At which biaxial strain in the (0001) plane does the minimum direct gap of Si6GeC5 (P31m) come to 1.71 eV, within 0.03 eV? Calculations with AM05 in VASP 6.6.1 answer this. The structures used here come from an earlier relaxation with PBE. Runs are available only at the following settings: -2, -1, 0, +1 and +2 %.

A first run at 0 % yields 1.46 eV.

The result falls short of the target. A second run at -2 % is needed to see which way to go, and it gives 1.15 eV.

From a straight line through the two latest results, the target should be reached at roughly +1.6 %. At +2 %, the nearest setting available, the result is 1.72 eV.

That falls within the tolerance, which completes the search in three runs.